### Picking one of the crystals of three elements by its effective electron mass

Which of 9 crystals of three elements has an effective electron mass of 0.165 mₑ, give or take 0.040 mₑ? To answer this, we calculate the effective electron mass of one candidate after another, using PBE in Quantum ESPRESSO 7.5. From earlier calculations we know the minimum direct gap of each candidate, and these values are collected in the table that follows.

| candidate | structure | minimum direct gap (eV) |
|---|---|---|
| Ge2SiN4 | Cc | 2.5 |
| CsSrF3 | cubic perovskite | 6.3 |
| NbAlO4 | I4_1/a | 3.1 |
| In2Ge2O7 | Fd-3m | 1.2 |
| Li6Br3N | I4/m | 2.4 |
| GeSiC2 | P-4m2 | 1.9 |
| ZrGeO4 | P4/nbm | 3.6 |
| YAlO3 | R32 | 4.3 |
| Ga7As6P | R3m | 0.3 |

For crystals of three elements, earlier results suggest that a larger minimum direct gap mostly goes with a larger effective electron mass. This trend helps us decide which candidate to try next. The calculation for YAlO3, our first candidate, yields 0.487 mₑ. Since we are above the target, the next candidate should have a smaller minimum direct gap. We choose ZrGeO4, whose minimum direct gap is 3.6 eV, and get 1.051 mₑ. The result for ZrGeO4 moved away from the target, against the rule of thumb, so the minimum direct gap is not all that counts. We continue the search. Because the value is above the target, we look for a smaller minimum direct gap and take In2Ge2O7 (1.2 eV). Its result is 0.171 mₑ. This is the crystal we wanted, found after three runs.